At what share of Zn replaced by Cd does the lattice parameter c of BaZnSeO (Pm) reach 13.2800 Å, within 0.0600 Å? We answer this with calculations using r2SCAN in the unnamed plane-wave code. Only the following settings are available for runs: 0, 50, 75 and 100 %.

A first calculation at 50 % yields 13.8870 Å. We are above the target and do not yet know in which direction the value falls, so a second run is made at 75 %. It yields 13.9404 Å. The last step went the wrong way, so we try 0 %, on the other side. This gives 13.2845 Å. Since this is within the tolerance, the search is finished after three runs.

The runs discussed so far are summarised below, in the sequence in which they were performed.

```
share replaced (%),c (Å)
50,13.8870
75,13.9404
0,13.2845
```